At which biaxial strain in the (0001) plane does ZnBeSe2 (R3m) attain a mean nearest-neighbour distance of 2.286 Å, within a tolerance of 0.001 Å? Calculations with PBEsol in VASP 6.6.1 are used to answer this. The set of admissible settings is restricted to 0, +0.5, +1 and +1.5 %.

The first run, at +0.5 %, gives 2.282 Å. The present value is too low. As stretching a crystal usually moves its atoms apart, the appropriate next setting is +1.5 %. The calculation at this setting gives 2.289 Å. The straight line through the two latest results crosses the target at about +1.07 %. Accordingly, the next run is made at +1 %, the closest available setting. It gives 2.286 Å. This result is within the tolerance, and the search ends after three runs.